Mean nearest-neighbour distance as a selection criterion for crystals that contain indium

Among 12 crystals that contain indium, which one has a mean nearest-neighbour distance of 2.6327 Å, to within 0.0400 Å? Candidates are calculated one after the other with PBEsol in VASP 6.6.1. Each candidate is listed below together with its mean atomic mass, which is already known.

```
candidate       structure  mean atomic mass (u)
AlGa6InO12             P1                    38
Al3In2                P-1                    62
InTe          zinc blende                   121
YScIn2N4             R-3m                    52
In2Ag              P4/mmm                   113
InCu9Sn2               P2                    77
AlIn2BN4             P3m1                    40
Y2Sc3Al2InN8           Pm                    37
Rb2InCuCl6          Fm-3m                    56
In4SbAs2P           I-42m                    95
AlIn2SbN2           I-4m2                    68
In4NiCu7            P-3m1                    80
```

Previous calculations on crystals that contain indium show a tendency for the mean nearest-neighbour distance to be larger when the mean atomic mass is higher. This tendency informs the choice of the next candidate.

For InTe, the first crystal considered, the calculation gives 2.9980 Å.

Being above the target, this result points to a crystal with a lower mean atomic mass. In4SbAs2P, whose mean atomic mass is 95 u, gives 2.6092 Å.

The value agrees with the target of 2.6327 Å within the tolerance, so this crystal is the one being looked for.